This section searches 8 crystals of space group R-3 for one with a density of 5.2 g/cm³ to within 0.1 g/cm³, calculating the density of each candidate in turn with PBEsol in VASP 6.6.1. The mean atomic mass of each candidate is already known:

<table>
<tr><th>candidate</th><th>mean atomic mass (u)</th></tr>
<tr><td>NaAuC2N2</td><td>45</td></tr>
<tr><td>HfAg2MoO6</td><td>59</td></tr>
<tr><td>LiMnPO4</td><td>22</td></tr>
<tr><td>AlGaO3</td><td>29</td></tr>
<tr><td>MgCr4S6</td><td>39</td></tr>
<tr><td>La4Zr2SiO12</td><td>50</td></tr>
<tr><td>MnNiO3</td><td>32</td></tr>
<tr><td>Nb3RuO8</td><td>42</td></tr>
</table>

The selection uses a trend seen in earlier results for crystals of space group R-3: a higher mean atomic mass mostly comes with a higher density. MnNiO3 is taken first. Result: 5.9 g/cm³. The result is too high. AlGaO3, with a lower mean atomic mass of 29 u, follows and gives 5.3 g/cm³. This is within the tolerance of the target, so this crystal is the one sought.